At which biaxial strain in the (001) plane does NbBi (I4_1md) have a strain normal to the plane of 0.98 %? A deviation of up to 0.20 % is accepted. The search uses LDA calculations run in SIESTA 5.4.2. Calculations can be performed at -1.6, -0.8, +0.8 and +1.6 % and at no other setting.

The search starts at +1.6 %. The result is -1.69 %. The current value is too low. It is known that a crystal that is stretched in a plane usually gets thinner across it. The next setting is chosen on that basis. The run uses -0.8 %. It gives 0.95 %. This lies within the tolerance. The search ends after two runs.